# Worked solution: matching the volume per atom of CdCu3SiSnO8 (R3m) by choice of biaxial strain in the (0001) plane

I search for the biaxial strain in the (0001) plane at which the volume per atom of CdCu3SiSnO8 (R3m) comes to 11.58 Å³, accepting a deviation of 0.01 Å³. Each run is a PET-OMat-S calculation in UPET. Only the following settings can be computed: -3, -2, -1 and 0 %.

Starting at 0 %, I get 11.66 Å³.

With the value too high, I use the fact that stretching a crystal usually gives it more volume and pick -2 % next. This gives 11.49 Å³.

The straight line through the last two runs crosses the target at about -0.9 %. I therefore calculate at -1 %, the nearest setting, which yields 11.58 Å³.

With this I have met the target of 11.58 Å³ after three runs.